Worked exercise: from a list of 11 crystals of space group C2/m that contain oxygen, identify one with a mean nearest-neighbour distance of 1.8108 Å, give or take 0.0100 Å. The calculations use TPSS in VASP 6.6.1 and are done one by one.

The known mean atomic masses of the candidates are these.

| candidate | mean atomic mass (u) |
|---|---|
| Zn2GeSn2O8 | 43.75 |
| Ga2Si2O7 | 27.96 |
| Y4Hf2TiSnO14 | 50.14 |
| AlCo2CuO4 | 34.05 |
| AlGaO3 | 28.94 |
| Y4HfTi2SnO14 | 44.21 |
| Al3InO6 | 29.18 |
| TiO | 31.93 |
| TiRuBi2O6 | 66.29 |
| Y2Si2O7 | 31.45 |
| InAu7O4 | 129.80 |

For crystals of space group C2/m that contain oxygen, earlier results indicate that the mean nearest-neighbour distance is mostly larger where the mean atomic mass is higher. We let this steer the search. Take Y4Hf2TiSnO14 first. Its calculated mean nearest-neighbour distance is 2.0869 Å. That is too high, so we turn to a crystal with a lower mean atomic mass: Ga2Si2O7, whose mean atomic mass is 27.96 u. It gives 1.6900 Å. A linear estimate from the last two results points to a mean atomic mass of roughly 34.71 u. Among those not yet tried, AlCo2CuO4 lies nearest with 34.05 u, and we obtain 1.8845 Å. The result is above the target. The next candidate should have a lower mean atomic mass, and AlGaO3, at 28.94 u, gives 1.8121 Å. That matches the target of 1.8108 Å, so this crystal is the one sought.